With r2SCAN+rVV10 in VASP 6.6.1, the effective hole mass of 13 crystals of two elements is calculated in turn to find one within 0.040 mₑ of 0.961 mₑ. The band gap of the candidates, taken from earlier calculations, is listed below.

```
candidate    structure  band gap (eV)
Se2C              Pa-3           2.60
AlSb       zinc blende           1.43
HgI             I4/mmm           1.67
PbS               Cmcm           1.34
Sc2Se3            Pnma           0.45
HfSe2         P4_2/nmc           0.44
SiS2              Ibam           3.11
AlN           wurtzite           4.92
BN                 R3m           4.61
Si7Sn            I-42m           0.60
B2S3              R-3c           1.53
MgO          rock salt           5.75
MgTe       zinc blende           3.09
```

For crystals of two elements, earlier results link a larger band gap to a larger effective hole mass in most cases, which guides the choice of candidate. The search starts with Si7Sn: 0.203 mₑ. That is too low, so a crystal with a larger band gap comes next: BN, with 4.61 eV. It gives 0.940 mₑ. The search therefore ends here with the crystal sought.